Screening crystals of space group Cmmm for a chosen density of states near the Fermi level

Calculations with LDA in Elk were run on 13 crystals of space group Cmmm, one at a time, to find one whose density of states near the Fermi level reached 1.16 states/eV per atom within 0.04 states/eV per atom. Geometry: relaxed with PBEsol prior to the calculations recorded here. The mean atomic mass of each candidate was already known:

<table>
<tr><th>candidate</th><th>mean atomic mass (u)</th></tr>
<tr><td>Ta2VW3</td><td>160.73</td></tr>
<tr><td>Cr3Ge</td><td>57.15</td></tr>
<tr><td>Al2NiRu</td><td>53.43</td></tr>
<tr><td>NbMoO4</td><td>42.14</td></tr>
<tr><td>NbAg</td><td>100.39</td></tr>
<tr><td>AgPd3</td><td>106.78</td></tr>
<tr><td>AuPd3</td><td>129.06</td></tr>
<tr><td>Pt3Rh</td><td>172.04</td></tr>
<tr><td>AuPt3</td><td>195.55</td></tr>
<tr><td>ZnPd3</td><td>96.16</td></tr>
<tr><td>Zr2VW3</td><td>130.82</td></tr>
<tr><td>Nb2VW3</td><td>131.38</td></tr>
<tr><td>CuPt3</td><td>162.20</td></tr>
</table>

Earlier results for crystals of space group Cmmm showed that those with a higher mean atomic mass mostly had a higher density of states near the Fermi level. This guided the choice of candidates. Started with Al2NiRu, which gave 0.24 states/eV per atom. To bring the value up toward the target, a higher mean atomic mass was tried: CuPt3, at 162.20 u, which gave 0.82 states/eV per atom. Result too low. Moved to a higher mean atomic mass with AuPt3 (195.55 u): 1.16 states/eV per atom. Its result lay within the tolerance, so this was the crystal looked for. The search ended after three runs.